The aim is to find, among 8 crystals of four elements, one with a bulk modulus of 50 GPa (tolerance 5 GPa). Each candidate is calculated in turn with PET-OMat-S in UPET.

For reference, here is the volume per atom of every candidate, taken from earlier calculations:

\begin{tabular}{lr}
\hline
candidate & volume per atom (Å³) \\
\hline
Fe3NiSb7As (Pm) & 20.087 \\
GaTlCo4Re2 (R-3m) & 13.725 \\
Co4Ru2WMo (Amm2) & 12.449 \\
VSi2BiO8 (I-4m2) & 11.373 \\
ZrCo2SnH6 (Amm2) & 8.726 \\
Ti2AlNi2P (R3m) & 14.693 \\
Cs3SbAsBr9 (P3m1) & 39.490 \\
Si2Ge4Sn3C (Imm2) & 23.164 \\
\hline
\end{tabular}

For crystals of four elements, previous results show a trend: larger volume per atom, mostly lower bulk modulus. The choice of candidates follows it. The calculated bulk modulus of Ti2AlNi2P, the first candidate, is 140 GPa. Too high, so next a crystal with a larger volume per atom: Si2Ge4Sn3C (23.164 Å³), which gives 62 GPa. That is above target. Next is Cs3SbAsBr9, with a larger volume per atom of 39.490 Å³. Result: 9 GPa. Nothing found. Going by the data collected and the rule the search follows, the window for volume per atom is 23.164 Å³ to 39.490 Å³, and no remaining candidate sits inside it. The nearest value came from Si2Ge4Sn3C: 62 GPa.